Using LDA in GPAW, we calculate the minimum direct gap of 10 crystals that contain aluminium one at a time until one lies within 0.10 eV of 2.55 eV. The crystal structures were relaxed with HSE06 before these calculations.

The mean atomic mass needs no new calculation. Its values for all candidates are:

```
candidate,structure,mean atomic mass (u)
LaLuAl2O6,P4/mmm,46.38
LaY2Al3O9,Cm,36.11
GaAlAs2,P3m1,61.64
AlCuTe2,I-42d,86.43
NbAlPb2O6,Fm-3m,63.03
GaAlP2,P3m1,39.66
GaAlSb2,P3m1,85.06
AlCuO2,R-3m,30.63
AlN,rock salt,20.49
Al2CuAuSe4,I-4,78.80
```

For crystals that contain aluminium, earlier results link a higher mean atomic mass to a smaller minimum direct gap in most cases. The choice of candidates follows this rule. For GaAlAs2, the first candidate, the calculation gives 0.72 eV. Since the value is below the target, the next choice is LaY2Al3O9, whose mean atomic mass is lower at 36.11 u. The result is 2.32 eV. The last two results, joined by a straight line, point to a mean atomic mass near 32.44 u. Running AlCuO2, whose mean atomic mass of 30.63 u is the nearest among those left, gives 2.59 eV. This is the crystal the search was looking for.